Finding the biaxial strain in the (001) plane at which BaZrO3 (I4/mcm) reaches a chosen band gap

Calculations with PBE in SIESTA are used to find out which biaxial strain in the (001) plane brings the band gap of BaZrO3 (I4/mcm) to 3.051 eV, to within 0.004 eV. It should be kept in mind that runs are possible only at -1, -0.5, 0, +0.5 and +1 %.

A first run is made at −0.5 %, and it gives 3.062 eV. The result lies above the target, but with only one run it is not clear which way to move. A second run at +0.5 % gives 3.008 eV. Since the target falls between the values at −0.5 % and +0.5 %, a run is made at 0 %, which lies in between. This gives 3.052 eV. This meets the target of 3.051 eV within the tolerance, and the search ends.

Below, the runs are shown together in one table, in the same order as they were carried out.

| strain (%) | band gap (eV) |
|---|---|
| −0.5 | 3.062 |
| 0.5 | 3.008 |
| 0 | 3.052 |